We are looking for a crystal among 14 crystals of space group C2/m that contain oxygen whose density is 7.798 g/cm³, give or take 0.200 g/cm³. Each candidate is calculated separately with SevenNet-l3i5 in SevenNet.

The table below lists the mean atomic mass of each candidate, which is already known.

```
candidate  mean atomic mass (u)
Y4SbClO4                     58
HfRuPb2O6                    79
Li2MgGeO4                    22
Y2Si2O7                      31
Zn2P2O7                      28
Ca2ZrTiO6                    32
Na2HfZnO4                    44
Ca2AuO3                      54
SiGePb2O8                    54
HfRuSn2O6                    61
Sr2ZrHfO6                    54
TiSi3O8                      22
Si3SnO8                      28
Ba2SO5                       48
```

The choice is guided by what earlier results show for crystals of space group C2/m that contain oxygen: where the mean atomic mass is higher, the density is mostly higher as well. For Ca2AuO3, the first crystal we try, the result is 6.247 g/cm³. The value is below the target, so we go to a higher mean atomic mass. HfRuSn2O6, with 61 u, gives 7.793 g/cm³. That matches the target within the tolerance, and the search ends with this crystal.